We are looking for a crystal among 13 crystals that contain indium whose transverse speed of sound is 2.8 km/s, to within 0.1 km/s. Each candidate is calculated with PET-OMat-S+D3(BJ) in UPET, one after the other. For each candidate we already know the mean atomic mass, as shown below.

| candidate | structure | mean atomic mass (u) |
|---|---|---|
| AlInAsP | P3m1 | 61.92 |
| InBSbP | R3m | 69.59 |
| In3BN4 | Cmc2_1 | 51.41 |
| AlGaIn2S6 | R3 | 51.87 |
| Al2InAsP2 | I-4m2 | 50.94 |
| Sc6GaIn2N9 | P-31m | 38.62 |
| CuInS2 | P-4m2 | 60.62 |
| In5As3N2 | C2 | 82.69 |
| InBN2 | P-4m2 | 38.41 |
| Al2GaInSb2As2 | Pm | 78.98 |
| GaIn4AsP4 | Cm | 72.78 |
| AlGa2In2P5 | R3m | 55.09 |
| AlGa3In2N6 | Cm | 45.82 |

A useful guide comes from earlier results for crystals that contain indium: where the mean atomic mass is higher, the transverse speed of sound is mostly lower.

The first candidate is AlGa3In2N6, and its transverse speed of sound comes out as 3.8 km/s. Too high. We therefore moved to a higher mean atomic mass and took AlInAsP, with 61.92 u. It yields 2.7 km/s. With this value inside the tolerance, the search is complete and this crystal is the answer.